## Tuning the lattice parameter a of NiSi2 (fluorite) by share of Ni replaced by Zn

At which share of Ni replaced by Zn does the lattice parameter a of NiSi2 (fluorite) come to 5.44 Å? The answer is found by calculations with PBE in VASP. A deviation of up to 0.01 Å is accepted. Calculations are restricted to the settings 0, 6.25, 12.5 and 25 %.

Run one uses 25 %. It yields 5.57 Å. With 12.5 %, the second run gives 5.51 Å. It is chosen because the first run, made at the end of the range, gave a value that is too high. Only one side of the range was left to search. The last step went in the right direction but not far enough. The next run goes further, to 6.25 %. It gives 5.47 Å. A linear estimate from the last two runs puts the target near 1.6 %. The closest setting that can be used is 0 %. It gives 5.44 Å. This meets the tolerance. The workflow ends the search.